There are 10 candidates, all of them crystals of three elements. We want one with a density of 6.6 g/cm³, accurate to 0.3 g/cm³. The calculations use PBE, run in VASP.

The mean atomic mass of each candidate is already known. It is listed below.

\begin{tabular}{lrr}
\hline
candidate & structure & mean atomic mass (u) \\
\hline
GaIr2Sn & P-6m2 & 143 \\
Co2Ni3O5 & R-3m & 37 \\
Ti3MoSi8 & P2/m & 39 \\
Pt2GePb & Pmn2\_1 & 167 \\
Cu5AgSn6 & R-3 & 95 \\
LuAlSe3 & C2/m & 88 \\
ZrNi6Mo & Pmm2 & 67 \\
Ge3SnO4 & Cmmm & 50 \\
ZrSn3O8 & P-4m2 & 48 \\
Sn2SeS & Imma & 87 \\
\hline
\end{tabular}

We can use a trend found in earlier results for crystals of three elements. In these crystals, the density is mostly higher where the mean atomic mass is higher. That guides our choice.

We start with Pt2GePb. The calculation gives 14.3 g/cm³. The result exceeds the target. The next candidate should have a lower mean atomic mass. We take ZrNi6Mo, whose mean atomic mass is 67 u, and obtain 8.9 g/cm³. Too high. Next comes Co2Ni3O5, with a lower mean atomic mass of 37 u. It yields 6.7 g/cm³. The value matches the target within the tolerance. This crystal is the one sought, found after three runs.